The task is to find the strain along [110] under uniaxial stress that brings the band gap of ZrO2 (P4_2/nmc) to 3.767 eV, within 0.020 eV. Each run is a PBEsol calculation in FLEUR MaX-R8.1. Runs are available only at 0, +1.2, +2.4 and +3.6 %.

The first run, at 0 %, gives 3.983 eV. The first run used an extreme setting. Its value is too high. Only settings on one side remain. The next run uses +1.2 %. It gives 3.873 eV. Draw a straight line through the last two results. It meets the target near +2.4 %. We run the nearest setting, +2.4 %, and get 3.753 eV. This meets the target within the tolerance. The search took three runs.